I searched for the share of Zn replaced by Cd that gave MgZn2O3 (Cm) a lattice parameter a of 12.345 Å within 0.050 Å, calculating each setting with PBEsol in VASP. Runs were possible at 0, 25, 50, 75 and 100 % and at no other settings.

I started at 100 %, which gave 12.769 Å. The result from the first run, made at an end setting, was too high. Because no setting existed past that end, the search could only continue in one direction, and 75 % gave 12.622 Å. The last two runs, joined by a straight line, pointed to about 28 %. The closest setting I could use was 25 %, and it gave 12.055 Å. From a linear estimate based on the last two runs, the target lay at about 51 %. I used 50 %, the nearest setting available, and got 12.336 Å. That matched the target of 12.345 Å within the tolerance, so I stopped.